Which of 12 crystals of space group Pmmm has a transverse speed of sound of 2.67 km/s, within 0.09 km/s? The transverse speed of sound is calculated for one candidate at a time, with MACE-MPA-0 in MACE 0.3.16. Earlier calculations provide the volume per atom of all candidates. They are collected in the table below.

| candidate | volume per atom (Å³) |
|---|---|
| FeNiPt2 | 13.741 |
| Ti3NbN4 | 9.874 |
| NiCuPd4Sn2 | 15.687 |
| CrFeNi2 | 11.362 |
| CoNiRu2 | 12.434 |
| CoCuPt2 | 13.702 |
| Fe3Co4Pt5 | 13.439 |
| ZrHfTi2N4 | 10.947 |
| Ta2AgAu | 17.391 |
| AlCu2Au | 14.096 |
| FeNi2Mo | 12.296 |
| Na3InO2 | 17.807 |

In crystals of space group Pmmm, the volume per atom and the transverse speed of sound mostly move in opposite directions, as earlier results show. Those with a larger volume per atom thus tend to have a lower transverse speed of sound. This guided the search.

1. The search starts with Ta2AgAu. The result is 1.88 km/s.
2. The result is below the target. So the next candidate has a smaller volume per atom: NiCuPd4Sn2, at 15.687 Å³. It gives 2.22 km/s.
3. From the last two results, a linear estimate gives a volume per atom of about 13.432 Å³. The next candidate is Fe3Co4Pt5, with 13.439 Å³. It gives 2.63 km/s.

This is the crystal that was looked for. No further crystals were checked.